The task is to pick, from 10 crystals that contain magnesium, a crystal whose band gap is 1.27 eV, within 0.10 eV. The band gap is computed with LDA in VASP 6.6.1, one candidate after another.

The formation energy values below come from earlier calculations, one for each candidate.

| candidate | structure | formation energy (eV/atom) |
|---|---|---|
| Mg6ZnCdS8 | Cmmm | -1.348 |
| MgTiO3 | C2/m | -3.261 |
| Mg4Sb2Se | P4/mmm | -0.358 |
| Mg3Sc3Tl2 | Amm2 | -0.205 |
| Mg4CdHgO6 | P2/m | -2.311 |
| MgCo2S4 | spinel | -0.840 |
| Mg2TiSn3O10 | Cm | -2.533 |
| MgSi2GeN4 | I-4 | -0.943 |
| Mg2Ni | I4/mcm | -0.175 |
| Li2Mg | cubic Laves | -0.013 |

Earlier results show that, for crystals that contain magnesium, those with a higher formation energy mostly have a smaller band gap. The choice of candidates follows this.

Starting with Mg4Sb2Se, the calculated band gap is 0.00 eV. That falls short, so the next candidate is Mg6ZnCdS8, with a lower formation energy of -1.348 eV/atom. Its result is 0.84 eV. This is too low. Going to a lower formation energy leads to Mg4CdHgO6, at -2.311 eV/atom, which gives 1.24 eV. With this result the crystal counts as a match for 1.27 eV, and no further candidates need to be checked.